The search seeks, among 13 crystals that contain germanium, one with a minimum direct gap of 4.3 eV to within 0.1 eV, calculating each candidate in turn with PBEsol in GPAW 26.7.0.

The volume per atom of each candidate, known from earlier calculations, is listed below.

```
candidate   structure  volume per atom (Å³)
Si3Ge          Pmn2_1                20.767
SiGeSnO6           P1                14.372
SiGe4            C2/m                22.329
Sc2GeTe4        I-4m2                27.796
TiGe3O8          P2/m                 9.725
Si6GeSnO16         C2                15.116
Sr2Ge            Pnma                32.597
Zr2HfGeO8       I-42m                10.796
Si5Ge6Sn        P-4m2                22.491
Cd4SiGeO8        P3m1                13.460
HfTi2GeO8          P2                11.874
MgAg2GeSe4        I-4                25.242
Ba6SiGeO10      I-42m                16.807
```

In earlier results for crystals that contain germanium, those with a larger volume per atom mostly showed a smaller minimum direct gap. Candidates are chosen with this in mind.

1. For Sr2Ge, the first candidate, the minimum direct gap comes out as 0.3 eV.
2. To raise the result, Cd4SiGeO8, with a smaller volume per atom of 13.460 Å³, is calculated next: 1.0 eV.
3. Since the value is too low, Zr2HfGeO8 follows, with its smaller volume per atom of 10.796 Å³. The result is 4.3 eV.

This crystal meets the criterion, and the search concludes after three runs.